The goal is a crystal with a lattice parameter a of 5.17 Å, within 0.01 Å, from a pool of 9 crystals of space group Ama2 that contain tungsten. Calculations with r2SCAN, run in VASP, check the candidates one by one. For each candidate, the table below gives its mean atomic mass, which is known beforehand.

<table>
<tr><th>candidate</th><th>mean atomic mass (u)</th></tr>
<tr><td>AlWMo2</td><td>100.7</td></tr>
<tr><td>TaW</td><td>182.4</td></tr>
<tr><td>TaW2Mo</td><td>161.1</td></tr>
<tr><td>W3Mo</td><td>161.9</td></tr>
<tr><td>TaW3</td><td>183.1</td></tr>
<tr><td>NbW3</td><td>161.1</td></tr>
<tr><td>TiW3</td><td>149.8</td></tr>
<tr><td>WMo</td><td>139.9</td></tr>
<tr><td>Ta2PtW</td><td>185.2</td></tr>
</table>

The search is guided by earlier results for crystals of space group Ama2 that contain tungsten, in which a higher mean atomic mass usually came with a larger lattice parameter a.

We begin with TiW3. Its lattice parameter a comes out as 5.09 Å. The result is too low. Aiming higher, we pick a candidate with a higher mean atomic mass, namely TaW with 182.4 u, and obtain 5.17 Å. This is the crystal the search was looking for, found after two runs.